This part concerns TiO2 (P4_2/mnm). Using PBE+U+D3(BJ) calculations in the unnamed code, I search for the share of Ti replaced by Hf at which its mean nearest-neighbour distance is 2.021 Å, give or take 0.007 Å. For this question I am limited to the settings 0, 25, 50, 75 and 100 %, and I cannot place runs between them.

At 50 % I get 1.982 Å.

This is too low. One run does not tell me which direction to go, so I made a second run at 0 %, which gives 1.961 Å.

The last step went the wrong way. The next run, at 100 % on the opposite side, gives 2.094 Å.

Between 50 % and 100 % the value must pass the target, so I calculated at 75 % next and got 2.025 Å.

That is close enough to the target of 2.021 Å, and the search ends here.